This part of the report searches 8 crystals that contain aluminium for one with an elastic constant C11 of 154 GPa, within 7 GPa, and the elastic constant C11 of each candidate is calculated in turn with PET-OMat-S in UPET. For each of the candidates, the formation energy had already been calculated previously, and the values are listed below.

```json
[
  {"candidate": "Ti2AlAg (P4/mmm)", "formation energy (eV/atom)": -0.1935},
  {"candidate": "Zr4AlInC2 (P-6m2)", "formation energy (eV/atom)": -0.7229},
  {"candidate": "MnAlMo (I4mm)", "formation energy (eV/atom)": -0.2238},
  {"candidate": "AlInB2N4 (P-4m2)", "formation energy (eV/atom)": -0.4945},
  {"candidate": "Al4Ni3Pt (R3)", "formation energy (eV/atom)": -0.7401},
  {"candidate": "AlCuRh (P3m1)", "formation energy (eV/atom)": -0.2897},
  {"candidate": "Al2Ga3Bi2Sb3 (R3m)", "formation energy (eV/atom)": -0.0421},
  {"candidate": "Al2CuAg (P4/mmm)", "formation energy (eV/atom)": -0.0564}
]
```

Previous results for crystals that contain aluminium reveal a tendency for a higher formation energy to accompany a lower elastic constant C11, and the candidates were chosen with this in mind.

1. I started with Zr4AlInC2, and its elastic constant C11 comes out as 228 GPa.
2. This is too high, so the next candidate should have a higher formation energy: AlInB2N4, with a formation energy of −0.4945 eV/atom, which gives 435 GPa.
3. Against the rule of thumb, AlInB2N4 moved the result further from the target, which shows that the formation energy alone does not decide the outcome, and the search goes on. Since the result is too high, I chose a crystal with a higher formation energy next, namely Al2Ga3Bi2Sb3 (−0.0421 eV/atom), and it gives 77 GPa.
4. According to a straight line through the last two results, a formation energy of about −0.1394 eV/atom should meet the target. The closest of the remaining crystals is Ti2AlAg, with −0.1935 eV/atom, which gives 154 GPa.

This meets the target of 154 GPa within the tolerance, so the search ends with this crystal after four runs.